The mean nearest-neighbour distance of HfSeS (P3m1) should come to 2.5726 Å, within 0.0008 Å. Runs with PBE+D3(BJ) in GPAW 26.7.0 search for the shear strain between [1-100] and [11-20] that gives it. We can run at 0, +1.5, +3 and +4.5 % only.

Starting at 0 % gives 2.5834 Å. Because the first run already sits at the end of the available range and its result is too high, the search continues on the one remaining side with +1.5 %, which yields 2.5779 Å. A straight line through the two latest runs hits the target at about +2.9 %. At +3 %, the nearest available setting, the result is 2.5725 Å. This is within tolerance of the target, so the search ends.